Objective: identify which of 12 crystals of three elements has a band gap of 0.81 eV, within 0.10 eV. The band gap is calculated with revPBE in ABINIT 10.8.3, one candidate at a time. Formation energy for each candidate, from earlier calculations:

| candidate | structure | formation energy (eV/atom) |
|---|---|---|
| Al2PN | R3m | -0.6067 |
| BaTiO3 | cubic perovskite | -2.9178 |
| ZrHfO4 | P-4m2 | -3.2292 |
| ZrMoH | Amm2 | -0.0448 |
| SiGe5N8 | F-43m | 0.0909 |
| HfGeO4 | P-4m2 | -2.1335 |
| TiGeO3 | cubic perovskite | -1.8439 |
| CaPbSe2 | P4/mmm | -1.2449 |
| AlGaAu | half-Heusler | -0.3180 |
| MgSiN2 | P3m1 | -0.6800 |
| CaPbS2 | P4/mmm | -1.2812 |
| HfTiO4 | P-4m2 | -2.9624 |

Among crystals of three elements, formation energy and band gap mostly move in opposite directions in earlier results: a higher formation energy goes with a smaller band gap. The search uses this. The first candidate is AlGaAu, with a band gap of 0.00 eV. Since the value falls short of the target, CaPbSe2 is chosen next for its lower formation energy of -1.2449 eV/atom. Result: 0.86 eV. This crystal satisfies the requirement, so no further candidates are checked. Total: two runs.